Which of 11 crystals of two elements has a volume per atom of 23.056 Å³, within 0.700 Å³? The volume per atom is calculated for one candidate at a time with GFN1-xTB in tblite. The following table lists the known mean atomic mass of every candidate.

| candidate | structure | mean atomic mass (u) |
|---|---|---|
| Ge3Sn | P2_1/m | 84.15 |
| GeC4 | R3m | 24.13 |
| Ge3C | R3m | 57.48 |
| GeC | rock salt | 42.32 |
| SiGe | P2_1/m | 50.36 |
| Si3N4 | P6_3/m | 20.04 |
| VC | rock salt | 31.48 |
| CuBr2 | P4/mmm | 74.45 |
| Si9Sn5 | R3m | 60.45 |
| NbW7 | Im-3m | 172.47 |
| Si3Ge13 | P3m1 | 64.28 |

Since earlier results for crystals of two elements show a larger volume per atom mostly where the mean atomic mass is higher, the candidates are chosen with this in mind. A first calculation, for Si9Sn5, yields a volume per atom of 25.216 Å³. With the value above the target, SiGe is tried next for its lower mean atomic mass of 50.36 u. The result is 23.116 Å³. This is the crystal that was looked for, and the search ends here.